Problem: determine the biaxial strain in the (001) plane that gives Ti5TlS8 (C2/m) a strain normal to the plane of −1.0 % ± 0.2 %. Method: PBEsol, as run in VASP. Calculations are available only at the following settings: -2.4, -1.2, +1.2 and +2.4 %.

The search starts at −1.2 %. The result there is 1.0 %.

So far the value is too high. It is known that a crystal that is stretched in a plane usually gets thinner across it. The search therefore moves to +2.4 %, with the result −2.1 %.

A linear estimate gives about +1.1 %. The next run uses the nearest available setting, +1.2 %, and yields −1.0 %.

This meets the target of −1.0 % within the tolerance. The search is complete.